## Selecting from crystals of four elements by volume per atom

The candidates are 9 crystals of four elements. The goal is a volume per atom of 14.3 Å³, within 0.5 Å³. Each candidate is calculated separately with PBEsol in VASP 6.6.1.

For all candidates, the mean atomic mass is known in advance. It is listed in the following table.

```
candidate,structure,mean atomic mass (u)
MgAg2SnTe4,Ama2,109
Ba3Sc2O5F2,I4/mmm,52
ZrZn4Bi2As2,P4/mmm,102
Zr4Al2CN,P312,56
EuReBiSb,I4/mmm,167
HfTiCd2O6,R3,55
Sr3Co2Cl2O5,I4/mmm,44
Ba2Ag2TeC,P-6m2,105
SrScGeH,P-6m2,52
```

Among crystals of four elements, a higher mean atomic mass mostly goes with a larger volume per atom. The search uses this to choose the next candidate. The search starts with Ba3Sc2O5F2. The result is 15.6 Å³. The value is too high. Sr3Co2Cl2O5 is calculated next, because its mean atomic mass of 44 u is lower. The result is 14.5 Å³. The target of 14.3 Å³ is met by this crystal. The search stops after two runs.